Among 10 crystals of space group R-3m that contain phosphorus, one with an elastic constant C44 of 6 GPa, within 1 GPa, is sought. Candidates are calculated one at a time with PBEsol in SIESTA 5.4.2. The mean nearest-neighbour distance of each candidate, known from earlier calculations, is listed below.

| candidate | mean nearest-neighbour distance (Å) |
|---|---|
| Ba2PBr | 3.23 |
| BP | 1.88 |
| AlP | 2.31 |
| Ba2PI | 3.29 |
| Ca2PBr | 2.89 |
| K4SnP2 | 2.97 |
| Ca2PI | 2.95 |
| InP | 2.40 |
| GaP | 2.30 |
| Ca2PCl | 2.85 |

Earlier results for crystals of space group R-3m that contain phosphorus show that those with a larger mean nearest-neighbour distance mostly have a lower elastic constant C44. The choice of candidate follows this rule. The first candidate is Ca2PBr, with an elastic constant C44 of 21 GPa. Since the result lies above the target, the next candidate should have a larger mean nearest-neighbour distance. The choice is K4SnP2 (2.97 Å), giving 6 GPa. With this value inside the tolerance, the search is complete after two runs.